**Finding a crystal with the right minimum direct gap among crystals that contain arsenic**

Which of these 14 crystals that contain arsenic has a minimum direct gap of 4.038 eV? We accept anything within 0.100 eV and check candidates one by one with r2SCAN calculations in VASP.

The table below lists the volume per atom for each candidate, taken from earlier calculations.

<table>
<tr><th>candidate</th><th>volume per atom (Å³)</th></tr>
<tr><td>AlGa2In3As6 (Cm)</td><td>25.531</td></tr>
<tr><td>Al3SbAsP (Imm2)</td><td>24.062</td></tr>
<tr><td>Y4As2Te3 (P-43m)</td><td>38.117</td></tr>
<tr><td>LuCdCuAs2 (P3m1)</td><td>21.550</td></tr>
<tr><td>In3AsP2 (Imm2)</td><td>26.617</td></tr>
<tr><td>NaAsBrN (R3m)</td><td>17.212</td></tr>
<tr><td>Al3BAs2P2 (Pm)</td><td>19.171</td></tr>
<tr><td>In5As4P (Imm2)</td><td>27.924</td></tr>
<tr><td>As2O3 (Fdd2)</td><td>17.896</td></tr>
<tr><td>AlGa4InAs6 (P3m1)</td><td>23.723</td></tr>
<tr><td>B6As (R-3m)</td><td>9.236</td></tr>
<tr><td>TaBi2AsO8 (P2/c)</td><td>15.020</td></tr>
<tr><td>AlGaIn2Sb3As (Amm2)</td><td>30.316</td></tr>
<tr><td>Al5GaSb3As3 (P3m1)</td><td>26.120</td></tr>
</table>

To choose the next candidate, we lean on earlier results for crystals that contain arsenic, which show that those with a larger volume per atom mostly have a smaller minimum direct gap.

Starting with Al3BAs2P2, the minimum direct gap is 0.976 eV.

This is below the target. The next crystal is TaBi2AsO8, whose volume per atom of 15.020 Å³ is smaller. It gives 4.082 eV.

That matches the target of 4.038 eV, and we can stop after two runs.